Which strain along [110] under uniaxial stress gives BaSnF4 (P4/nmm) the volume per atom we want?

The goal is to find the strain along [110] under uniaxial stress that brings the volume per atom of BaSnF4 (P4/nmm) to 17.632 Å³, with a tolerance of 0.005 Å³. Each run is a PBE+D3(BJ) calculation in the unnamed code. In this exercise, calculations are limited to 0, +1, +2 and +3 %.

We start at +3 % and get 17.649 Å³. So far the value is too high. Since stretching a crystal usually gives it more volume, the next run uses +2 %, which gives 17.622 Å³. Between +2 % and +3 % there is no other setting to try, and the target of 17.632 Å³ falls between their results. Neither result is within the tolerance. We report +2 % as the closest, with 17.622 Å³, and note that a straight line between the two results crosses 17.632 Å³ at about +2.4 %.